**Adjustment of the volume per atom of ZrTi3Si4 (Pm) by variation of pressure**

For ZrTi3Si4 (Pm), the pressure was sought at which the volume per atom equals 14.29 Å³ to within 0.03 Å³, using VASP with LDA. Runs can be carried out at 0, 2, 4 and 8 GPa and at no other settings.

An initial calculation at 0 GPa resulted in 14.97 Å³.

It is known that pressure lowers the volume per atom. Because the current value is too high, 2 GPa was chosen next, and it yielded 14.79 Å³.

Joining the last two results by a straight line puts the target at roughly 7.6 GPa. At 8 GPa, the nearest available setting, the result was 14.30 Å³.

The required value of 14.29 Å³ is reproduced within the tolerance. No further settings were tried.